Crystals of 5 elements: search for a prescribed minimum direct gap

From a set of 9 crystals of 5 elements, a crystal with a minimum direct gap of 4.109 eV is sought, with a tolerance of 0.060 eV. The minimum direct gap is computed for one candidate at a time using optB86b-vdW in VASP. All calculations were performed on structures that had been relaxed beforehand with PBEsol.

The known values of mean atomic mass for the candidates are given below.

```
candidate           mean atomic mass (u)
BaCSNCl (P2_1/m)                    46.2
Tl2SnPbIBr5 (Pmmm)                 126.1
Cs2SnPbIBr5 (Pmmm)                 111.8
Rb2CaSnIBr5 (Pmmm)                  85.6
LaYScBiO6 (Pm)                      57.8
Rb2SrSnIBr5 (Pmmm)                  90.4
LaScInBiO6 (Pm)                     60.4
ZnHgSiSe2S2 (P-4)                   73.7
LaScAlBiO6 (Pm)                     51.6
```

In earlier results for crystals of 5 elements, those with a higher mean atomic mass have mostly shown a smaller minimum direct gap. The search makes use of this relation when selecting candidates.

The first candidate is Rb2SrSnIBr5, whose minimum direct gap comes out as 1.235 eV. Being below the target, this result points to a crystal with a lower mean atomic mass. BaCSNCl, whose mean atomic mass is 46.2 u, gives 4.106 eV. The value agrees with the target of 4.109 eV within the tolerance, so this crystal is the one being looked for.